**Worked exercise: searching crystals of space group P4/mmm for a given formation energy**

There are 12 candidates, all of them crystals of space group P4/mmm. We want one with a formation energy of -1.8635 eV/atom, accurate to 0.1000 eV/atom. The calculations use r2SCAN, run in VASP. Before starting, we collect the mean nearest-neighbour distance of each candidate. These results come from earlier calculations and appear in the table below.

\begin{tabular}{lr}
\hline
candidate & mean nearest-neighbour distance (Å) \\
\hline
Ca2Co2O5 & 2.03 \\
TaCo2Ru & 2.62 \\
Sr2ZrSnO6 & 2.21 \\
ScSb2S4I & 2.70 \\
Cs2Sn2IBr4Cl & 3.12 \\
Ge2SnTe3 & 3.01 \\
LaYSc2O6 & 2.17 \\
TaRuPb2O6 & 2.13 \\
SrMgTe2 & 3.20 \\
In6Pd & 2.92 \\
CaTl2Sn & 3.36 \\
SnPb & 3.11 \\
\hline
\end{tabular}

Among crystals of space group P4/mmm, a larger mean nearest-neighbour distance mostly goes with a higher formation energy. This is known from earlier results. It helps us choose the next candidate. A first calculation for CaTl2Sn yields a formation energy of -0.3120 eV/atom. The result exceeds the target. The next candidate should have a smaller mean nearest-neighbour distance. We take TaCo2Ru, whose mean nearest-neighbour distance is 2.62 Å, and obtain -0.1042 eV/atom. This is unexpected. The result for TaCo2Ru is further from the target, although its mean nearest-neighbour distance pointed the other way. Other factors besides the mean nearest-neighbour distance must matter. We carry on. We are above the target. We therefore move to a smaller mean nearest-neighbour distance. The candidate TaRuPb2O6 has 2.13 Å and gives -1.8475 eV/atom. This is within the tolerance. So this crystal is the one we were looking for.